### Selection by longitudinal speed of sound from crystals that contain nitrogen

I ask which of 11 crystals that contain nitrogen has a longitudinal speed of sound of 6.597 km/s, within 0.060 km/s, and calculate the longitudinal speed of sound for one candidate at a time with SevenNet-0 in SevenNet.

I list the volume per atom of each candidate as found in earlier calculations.

| candidate | structure | volume per atom (Å³) |
|---|---|---|
| Ti4NbN5 | Immm | 9.92 |
| TiTa2Nb2MoN6 | P-6 | 11.46 |
| Sc3GaInN5 | R3m | 11.37 |
| TaNb5C3N3 | P31m | 11.23 |
| Nb5MoN6 | Cmmm | 10.98 |
| Hf5GeN8 | Pm | 15.32 |
| VWN2 | Imm2 | 9.58 |
| ZrHf3Ti2N6 | C2/m | 11.21 |
| ZrInCN | P4/mmm | 12.93 |
| ZrHf3N4 | P-6m2 | 11.84 |
| Zr2SeN | P4/mmm | 16.32 |

For crystals that contain nitrogen, earlier results show that a lower longitudinal speed of sound mostly comes with a larger volume per atom. This guides my choice among the candidates.

A first calculation, for TiTa2Nb2MoN6, gives a longitudinal speed of sound of 5.946 km/s. The value falls short of the target. Next comes Ti4NbN5, with a smaller volume per atom of 9.92 Å³, and it gives 8.727 km/s. On a straight line through the last two results the target lies at a volume per atom of about 11.10 Å³, so I go to ZrHf3Ti2N6, which comes nearest among the rest at 11.21 Å³. It yields 6.606 km/s. So this is the crystal the search was meant to find.